MACE-MPA-0 calculations in MACE are run on 13 crystals that contain nickel, one at a time, until one shows a density of 4.10 g/cm³ within 0.20 g/cm³.

The mean atomic mass of each candidate is already known:

| candidate | mean atomic mass (u) |
|---|---|
| InNi2CuSb (P3m1) | 84 |
| Fe2Co2Ni7Cu (P-4m2) | 59 |
| Fe2Ni4PdPt (Pm) | 81 |
| Al8NiCuIr2 (C222) | 60 |
| AlNiWMo (F-43m) | 91 |
| NiP4C3 (I-42m) | 27 |
| MnZn2Al2Ni3 (P4mm) | 52 |
| Ni3Pd (C2/m) | 71 |
| MnFe3NiPt (P4mm) | 79 |
| NiMo (CsCl type) | 77 |
| CoNiRuGe6 (Imm2) | 73 |
| Ni3P (I-4) | 52 |
| Ni3Sn2Sb2 (Cm) | 94 |

In earlier results on crystals that contain nickel, the density was mostly higher for those with a higher mean atomic mass. This trend guides the choice.

MnFe3NiPt is calculated first and gives 10.74 g/cm³. Since the value exceeds the target, we pick NiP4C3, with a lower mean atomic mass of 27 u. Its result is 3.99 g/cm³. That matches the target of 4.10 g/cm³, and the search among the crystals stops here.